The question here is at which biaxial strain in the (001) plane the density of Rb2TeCl6 (Fm-3m) reaches 2.97 g/cm³, within 0.01 g/cm³, and calculations with PBE in VASP 6.6.1 are used to answer it. The search is confined to the settings -3.6, -2.4, -1.2 and 0 %, since these are the only ones at which a run can be made.

The first run, at −3.6 %, gives 3.02 g/cm³. It is known that stretching a crystal usually lowers its density. With the current value too high, this fixes the side on which the search must continue, and the run with −2.4 % returned 2.98 g/cm³. With this value inside the tolerance, the search comes to an end.